At which biaxial strain in the (100) plane does the density of Ti3MoN2 (Imm2) come to 6.223 g/cm³? The tolerance is 0.010 g/cm³. To answer this, I ran PBEsol calculations in VASP. The set of possible settings is -3, -2, -1 and 0 %, and no others can be run.

The search begins at 0 %. Here the result is 6.075 g/cm³.

So far the result is too low. Since stretching a crystal usually lowers its density, the next setting should be −2 %. The run with −2 % gives 6.222 g/cm³.

This meets the target of 6.223 g/cm³. The answer is −2 %, with 6.222 g/cm³. It took two runs in total.